We want the pressure that brings the lattice parameter a of NaIn2AgS4 (C2/m) to 14.62 Å, allowing 0.01 Å either way. Calculations with PET-MAD-S 1.6+D3(BJ) in UPET settle this. Calculations are only available at the following settings: 0, 1, 2 and 3 GPa.

Our first run is at 0 GPa and gives 14.79 Å.
The value so far is too high. Since pressure usually shortens the lattice parameters, the next setting to try is 1 GPa, which gave 14.70 Å.
Following a straight line through the last two runs, the target falls at about 1.9 GPa. So the next run is at 2 GPa, the nearest available setting, giving 14.62 Å.
That is within the tolerance, so the search stops here.